The question is this. Which of 12 films that contain germanium has an electron affinity of 5.22 eV, within 0.08 eV? The electron affinity is calculated for one candidate at a time, with WC in GPAW 26.7.0. Each structure had first been relaxed with a different method, r2SCAN. The band gap of each candidate is known from earlier calculations. The values are listed below.

| candidate | crystal structure | film | band gap (eV) |
|---|---|---|---|
| Si4GeSn(010) | Imm2 | 12.0 Å, H-capped | 0.401 |
| SiGe(010) | Cm | 7.9 Å, H-capped | 1.156 |
| GePb3C2(11-20) | P3m1 | 5.9 Å | 0.407 |
| MgGeO3(001) | Pnma | 9.9 Å | 1.973 |
| SiGeO4(100) | Cmmm | 12.3 Å | 2.779 |
| Ge2BiSbTe5(010) | Cm | 6.1 Å | 0.919 |
| Al2SiGeO7(010) | Cm | 3.9 Å | 1.252 |
| GeSnTeSe(11-20) | R3m | 4.2 Å | 0.887 |
| GeO2(0001) | P3_221 | 7.6 Å | 2.854 |
| ZrGeO4(010) | P2_1/c | 7.0 Å | 2.773 |
| Si3GeSn2(11-20) | P3m1 | 6.1 Å, H-capped | 1.393 |
| TiGeO4(010) | Cmmm | 13.0 Å | 1.313 |

We draw on earlier results for films that contain germanium. In these, a larger band gap usually comes with a larger electron affinity. The search is guided accordingly.

1. The starting candidate is ZrGeO4(010). The value obtained is 4.62 eV.
2. This is too low. The next candidate should have a larger band gap. We take GeO2(0001), with a band gap of 2.854 eV. It gives 5.35 eV.
3. This is too high. The next candidate should have a smaller band gap. We take SiGeO4(100), with a band gap of 2.779 eV. It gives 5.23 eV.

With this result the target is met. The search ends here.